# Tuning the basal-plane Drude plasma energy of HfTe2 (CdI2 type) by pressure

The question is at which pressure the basal-plane Drude plasma energy of HfTe2 (CdI2 type) reaches 4.7 eV, within 0.1 eV. We answer it with PBE+D3(BJ) calculations in VASP. For this question, the choice is limited to 0, 2, 4, 6 and 8 GPa, since those are the only settings at which runs are possible.

Run 1 is at 0 GPa and yields 3.3 eV. Starting from an extreme setting, the first result was too low. Settings on that side are exhausted by definition, so we move inward to 2 GPa. The result there is 3.8 eV. From a linear estimate through the last two points, the target should be reached at roughly 5.6 GPa. Running at the nearest setting, 6 GPa, gives 4.5 eV. Drawing a straight line through the last two results, the target falls at about 7.1 GPa. The nearest setting we can use is 8 GPa. It gives 4.8 eV. This run, at 8 GPa, gives 4.8 eV and meets the target. We stop here after four runs.